Locating the share of Ge replaced by Si at which Ge3C (P-4m2) attains a given lattice parameter a

At what share of Ge replaced by Si does the lattice parameter a of Ge3C (P-4m2) reach 3.432 Å, within 0.006 Å? We answer this with PBEsol calculations in GPAW 26.7.0. Runs are limited to 0, 33.3, 66.7, 83.3 and 100 %, and no intermediate settings are available.

Starting at 0 %, we obtain 3.600 Å.

At the extreme setting used first, the value was too high. Settings on one side are therefore the only ones left, and 66.7 % was tried next. It gave 3.435 Å.

The deviation from the target is now within the tolerance. In all, two runs were made.